On the choice of share of Zn replaced by Cd that gives Zn4SeS3 (Amm2) a desired lattice parameter c

This section follows a search for the share of Zn replaced by Cd that gives Zn4SeS3 (Amm2) a lattice parameter c of 11.7898 Å, within 0.0500 Å, the lattice parameter c being calculated with PBE in the unnamed code. The search is confined to the settings 0, 25, 50, 75 and 100 %, since these are the only ones at which a run can be made.

Starting at 50 %, one obtains 11.6227 Å.
Being too low, this calls for a change of setting, but its direction cannot be told from one run. A second run at 25 % gives 11.2980 Å.
As the result has moved away from the target, the search turns back to 100 %, on the other side, where the result is 11.9868 Å.
A linear estimate from the last two results places the target at about 79 %, so the next run is made at 75 %, the closest setting available, and gives 11.7782 Å.
With this value inside the tolerance, the search comes to an end.

Taken together, the runs form the sequence set out in the following table.

| share replaced (%) | c (Å) |
|---|---|
| 50 | 11.6227 |
| 25 | 11.2980 |
| 100 | 11.9868 |
| 75 | 11.7782 |